For Al3GaP4 (P-43m), the goal is a volume per atom of 20.492 Å³ within 0.010 Å³, and PBEsol calculations in the unnamed code are used to find the strain along [001] under uniaxial stress that achieves it. Runs were possible at -1.5, -0.75, 0, +0.75 and +1.5 % and at no other settings, which limits the question to these points.

The search opens with a run at +0.75 %, which gives 20.437 Å³.

The value so far was too low. Because stretching a crystal usually gives it more volume, the next run used +1.5 %, which gave 20.489 Å³.

That is close enough to the target of 20.492 Å³, and the search is complete after two runs.